This memo describes a search for the pressure at which InP (zinc blende) has a volume per atom of 27.4 Å³, within 0.2 Å³. Each run is a calculation with PBE in the unnamed plane-wave code. Only the settings -2, -1, 0, 0.3, 0.7, 1.5, 3, 5, 7.5 and 10 GPa can be used for the calculations.

At 5 GPa, the first calculation gives 24.6 Å³. The value so far is too low. Since pressure lowers the volume per atom, the next run moves to 0 GPa, which gives 26.5 Å³. A linear estimate from the last two runs puts the target at about -2.37 GPa. We run the nearest available setting, -2 GPa, and get 27.4 Å³. This is within the tolerance, so the search ends here after three runs.